# The maximum zone-centre phonon frequency without LO shift of MnNi (CsCl type) as a function of pressure

We searched for the pressure that brings the maximum zone-centre phonon frequency without LO shift of MnNi (CsCl type) to 292.14 cm⁻¹ within 2.00 cm⁻¹, calculating each setting with PBEsol in VASP 6.6.1. Calculations are available only at 0, 5, 10 and 15 GPa, so the answer is limited to these settings.

At 0 GPa, the starting point, the result is 256.98 cm⁻¹.

With the first run at an extreme setting giving too low a value, there was only one way to go, and 10 GPa was run next, giving 281.86 cm⁻¹.

A straight line through the last two runs reaches the target at about 14.1 GPa. The nearest available setting is 15 GPa, which gives 292.72 cm⁻¹.

The result falls within the tolerance, so no further runs are needed. In total the search took three runs.

The table below lists all runs described above, in the order in which they were made.

| pressure (GPa) | max. phonon at Γ, no LO shift (cm⁻¹) |
|---|---|
| 0 | 256.98 |
| 10 | 281.86 |
| 15 | 292.72 |